## Matching a specified mean nearest-neighbour distance among crystals of space group P4/nmm

Using VASP and PBE, the mean nearest-neighbour distance is calculated for candidates from a set of 13 crystals of space group P4/nmm, one at a time, until a value within 0.03 Å of 2.41 Å is found.

The mean atomic mass of each candidate is already known and is listed below.

| candidate | mean atomic mass (u) |
|---|---|
| HfTiN2 | 63.6 |
| NiPdGe | 79.2 |
| CaTiBePb2 | 102.3 |
| LiPbOF | 62.3 |
| LaIr2As2 | 134.6 |
| SrTiSnPbO6 | 55.7 |
| LiLaTiO4 | 36.8 |
| AlAg | 67.4 |
| MnFeAs | 61.9 |
| PtRh | 149.0 |
| As2Te2O | 84.2 |
| Pt2As | 155.0 |
| ScPdC2 | 43.8 |

Among crystals of space group P4/nmm, a higher mean atomic mass has mostly gone with a larger mean nearest-neighbour distance in earlier results. The next candidate is chosen on this basis.

1. Run 1, LiLaTiO4: 2.04 Å.
2. The value is too low. As2Te2O, with its higher mean atomic mass of 84.2 u, is calculated next and yields 2.51 Å.
3. Joining the last two results by a straight line gives a mean atomic mass of about 74.1 u for the target. The closest candidate left is NiPdGe, at 79.2 u, which yields 2.42 Å.

This is the crystal that was looked for. No further candidates are examined.